AlGaIn2S6 (P-6m2): finding the pressure that gives the wanted lattice parameter a

To find the pressure at which the lattice parameter a of AlGaIn2S6 (P-6m2) comes to 3.931 Å, give or take 0.003 Å, I did a series of PBEsol runs in VASP. I have 0, 1, 2 and 4 GPa to choose from when setting up runs, and nothing in between.

At 0 GPa the result is 3.948 Å. The result so far is too high. Since pressure usually shortens the lattice parameters, I moved to 2 GPa, which gives 3.917 Å. By a straight line through the two latest results the target lies at about 1.1 GPa. At 1 GPa, the closest available, I get 3.932 Å. This lies within the tolerance, which ends the search after three runs.